This search targets a minimum direct gap of 0.35 eV (within 0.02 eV) for InN (wurtzite), varying the thickness of a film with (10-10) faces. All runs use PBE in VASP. Runs can be performed at 6.2, 9.3, 12.4 and 15.5 Å, but not at any intermediate setting.

At 6.2 Å, the first result is 0.63 eV. The first run used an end setting of the range and gave a value that is too high, so only settings on one side remain. We therefore continue with 12.4 Å, which gives 0.23 eV. With the target between the values at 6.2 Å and 12.4 Å, we run at 9.3 Å and get 0.35 eV. This lies within the tolerance, which completes the search.